A target volume per atom for InP (zinc blende) and the share of In replaced by Ga that yields it

At which share of In replaced by Ga does the volume per atom of InP (zinc blende) reach 20.95 Å³, within 0.30 Å³? We answer this with calculations using LAK in VASP. Settings in between cannot be run. The allowed settings are 0, 25, 50, 75 and 100 %.

We begin with 50 %. This gives 23.84 Å³.

The result is above the target. We do not yet know the direction. A second run at 75 % gives 22.43 Å³.

The step went in the right direction. It was not large enough. At 100 % we get 20.95 Å³.

This result matches 20.95 Å³ within the tolerance. So the search is complete.